## Finding the thickness of a film with (10-10) faces that gives MgTe (NiAs type) a target minimum direct gap

The aim of this search is to find the thickness of a film with (10-10) faces at which the minimum direct gap of MgTe (NiAs type) reaches 1.61 eV, within 0.03 eV. Each run is an AM05 calculation in SIESTA. Runs are available only at the following settings: 7.3, 11, 14.7 and 18.3 Å.

The first run, at 14.7 Å, gives 1.48 eV. The result lies below the target. With only one run, the direction is not yet known, so the next run is placed at 7.3 Å. It gives 1.96 eV. With the target between the values found at 7.3 Å and 14.7 Å, the search continues at 11 Å, in between. The result is 1.62 eV. That is close enough to the target of 1.61 eV, and the search stops after three runs.